For GaInN2 (P3m1), the pressure giving a lattice parameter c of 5.4238 Å within 0.0040 Å is searched for, using PBEsol as implemented in VASP 6.6.1. The settings considered here are restricted to 0, 3, 6 and 9 GPa.

A first calculation at 0 GPa gives 5.5005 Å.

It is known that pressure usually shortens the lattice parameters. With the current value too high, the calculation was therefore repeated at 3 GPa, which yielded 5.4719 Å.

A linear estimate from the last two runs places the target near 8.0 GPa. The closest setting available is 9 GPa, and it yields 5.4217 Å.

The target is thus reached within the tolerance, and the search was completed after three runs.